Aim: among 8 films with (010) faces, find one with an electron affinity of 3.0 eV, within 0.1 eV. Candidates are calculated one by one with PBEsol in SIESTA. Geometries come from an earlier relaxation with LDA. Earlier calculations give the band gap of each candidate, as listed below.

```
candidate        crystal structure    film  band gap (eV)
MgZn2S3(010)                    Cc  11.5 Å            3.0
Pb2SeS(010)                   C2/m   8.4 Å            1.1
Ge5Te4S(010)                    Cm   6.1 Å            0.4
Si2GeN4(010)                P2_1/m   7.4 Å            0.9
AlGa4As5(010)                   Cm   8.0 Å            1.0
Sc2GeTe3Se(010)               Imm2   8.6 Å            0.2
LaYSc2O6(010)                   Cm   6.8 Å            3.0
YTaO4(010)                    P2/c  16.1 Å            4.2
```

In earlier results for films with (010) faces, the electron affinity was mostly smaller where the band gap was larger. This rule, limited to films with (010) faces, informs the selection.

The first candidate is Ge5Te4S(010), with an electron affinity of 4.3 eV.

Too high. The next candidate should have a larger band gap, so MgZn2S3(010) (3.0 eV) is tried. It gives 3.0 eV.

MgZn2S3(010) gives 3.0 eV, close enough to 3.0 eV, after two runs in all.